Of 8 crystals that contain oxygen, we looked for one with a minimum direct gap of 2.352 eV to within 0.080 eV, calculating the minimum direct gap with PBEsol in GPAW 26.7.0 for one candidate at a time.

From earlier calculations, the candidates had the following values of formation energy:

```
candidate,formation energy (eV/atom)
BaCaTi2O6 (I-42m),-3.165
TaAl3O7 (C222_1),-2.614
Sr2ZrHfO6 (Amm2),-3.358
Zr3HfO8 (C2/c),-3.527
In2GeSnO6 (R3),-1.497
HfSn3O6 (P4/mmm),-1.884
Sr2ZrPbO6 (Fm-3m),-2.532
CdAgPO4 (Cmcm),-1.512
```

The choice was guided by earlier results for crystals that contain oxygen: a higher formation energy mostly went with a smaller minimum direct gap. The search began with TaAl3O7, at 2.967 eV. Too high: the next choice was Sr2ZrPbO6, whose formation energy was higher at -2.532 eV/atom. The result was 2.862 eV. To bring the value down, we picked CdAgPO4, with a higher formation energy of -1.512 eV/atom, and obtained 1.701 eV. The linear estimate pointed to a formation energy of about -2.084 eV/atom. Among the remaining candidates, HfSn3O6 was nearest with -1.884 eV/atom, and it gave 1.748 eV. The search closed after four runs without a result. Judged by the values obtained and the rule guiding the search, the formation energy sought lay between -2.532 eV/atom and -1.884 eV/atom. None of the candidates not yet computed fell within those limits. The closest value was 2.862 eV, for Sr2ZrPbO6.